At which strain along [100] under uniaxial stress does the transverse strain of Ti2CN (P4/mmm) reach 0.18 %, within 0.04 %? Calculations with PET-MAD-S 1.6 in UPET are used to answer this question. Calculations are available only at the following settings: -1.6, -0.8, +0.8 and +1.6 %.

A first calculation at −1.6 % yields 0.39 %. It is well established that a crystal that is stretched in one direction usually shrinks across it. As the current result was too high, the setting −0.8 % was the sensible next choice, and it returned 0.19 %. This meets the target within the tolerance, and two runs were needed in all.